For AlN (wurtzite), the pressure is varied until the Poisson's ratio is 0.2590 within 0.0010. Each run is a PBEsol calculation in Quantum ESPRESSO. We can run at 0, 1.5, 3, 4.5 and 6 GPa, nothing in between.

At 3 GPa the result is 0.2642. Too high. With one point the direction is unknown, so the next run is at 6 GPa, giving 0.2743.

The last two runs give a linear estimate of about 1.5 GPa. Nearest available: 1.5 GPa, with 0.2588. Close enough to 0.2590, and the search stops here.